The mean nearest-neighbour distance of Sn2Se3S (P-3m1) should reach 2.64 Å within 0.01 Å. The biaxial strain in the (0001) plane is varied to find the point. Method: MACE-MPA-0+D3(BJ), program: MACE. Calculations can be done for -3, -1.5, 0, +1.5 and +3 % and for no other settings.

Starting point: −1.5 %. Result: 2.66 Å. Current value: too high. Since stretching a crystal usually moves its atoms apart, the search moves toward −3 %. The run at −3 % gives 2.64 Å. This is within the tolerance. The search ends here.